Selecting from crystals that contain sodium by formation energy

The search covers 11 crystals that contain sodium. For each candidate, GPAW calculates the formation energy with PBEsol. The target is -2.7604 eV/atom, with a tolerance of 0.0700 eV/atom. Earlier calculations give the mean nearest-neighbour distance for every candidate. They are listed below.

```
candidate    structure  mean nearest-neighbour distance (Å)
NaAgO           P4/nmm                                 2.39
Na3SbAs2Cl2       Fmm2                                 2.75
NaLiTa2S6         Cmmm                                 2.49
NaMgAs          P4/nmm                                 2.78
KNa2BiF6         Fm-3m                                 2.47
CsNaGeF6         F-43m                                 2.03
NaTl             Fd-3m                                 3.23
RbNaS3          Cmc2_1                                 2.49
NaSbS2            C2/m                                 2.60
Na4CuO3             Cc                                 2.09
Na6HS2Cl            C2                                 2.47
```

Among crystals that contain sodium, a larger mean nearest-neighbour distance mostly goes with a higher formation energy. The search uses this to choose the next candidate.

The first candidate is NaAgO. Its formation energy comes out as -0.5141 eV/atom.

The value is too high. CsNaGeF6 is calculated next, because its mean nearest-neighbour distance of 2.03 Å is smaller. The result is -2.7177 eV/atom.

The sought crystal has been found. No further candidates are checked.